## Locating a target maximum atomic spin moment within single layers that contain selenium

The search concerns which of 9 single layers that contain selenium has a maximum atomic spin moment of 0.450 μB to within 0.080 μB. Candidates are evaluated one by one using PBEsol in the unnamed code. Values of the mean nearest-neighbour distance from earlier calculations are given below for all candidates.

```
candidate,mean nearest-neighbour distance (Å)
VCr2Te4SeS,2.472
VW2Se3S3,2.404
LaNdSe6,2.865
ReW2MoSe4S4,2.426
Mn2TeSe,2.399
V2ReMoSeS7,2.346
VWSe4,2.485
ReW2MoSeS7,2.398
ZrVTeSe3,2.567
```

The choice of candidates is guided by earlier results for single layers that contain selenium, in which those with a larger mean nearest-neighbour distance mostly show a larger maximum atomic spin moment.

Calculation of the first candidate, VW2Se3S3, gives 0.321 μB.

The result lies below the target, and the next candidate is therefore ReW2MoSe4S4, whose mean nearest-neighbour distance is larger at 2.426 Å. A value of 0.327 μB is obtained.

A larger mean nearest-neighbour distance is sought next because the value is too low, and VWSe4, with a mean nearest-neighbour distance of 2.485 Å, gives 0.435 μB.

The target of 0.450 μB is thus met by this crystal, and no further candidates were examined.